### Crystals that contain chlorine screened for formation energy

The task is to find, among 9 crystals that contain chlorine, one with a formation energy of -1.19 eV/atom, within 0.02 eV/atom. Candidates are calculated one by one with PW91 in SIESTA 5.4.2. The table lists the mean atomic mass of each candidate, which is already known:

```
candidate	mean atomic mass (u)
Cs2Ge2Br3Cl3 (P-4m2)	76
Cs2Pb2Br3Cl3 (P-4m2)	103
CsPbCl3 (cubic perovskite)	89
Cs2HgPdI3Cl3 (Fmm2)	106
CsGeCl3 (cubic perovskite)	62
BaTiPCl (R3m)	63
Na3BrCl2 (P-6m2)	37
Na4AgCl5 (Immm)	38
BaHfPCl (R3m)	96
```

Earlier results for crystals that contain chlorine show that a higher mean atomic mass mostly goes with a higher formation energy. This guides the choice among these candidates.

We start with Na3BrCl2, which gives -1.98 eV/atom.

The value falls short. A higher mean atomic mass should help, so Cs2HgPdI3Cl3 (106 u) is next. It gives -1.20 eV/atom.

Its result lies within the tolerance of the target value, -1.19 eV/atom. This crystal is the one sought.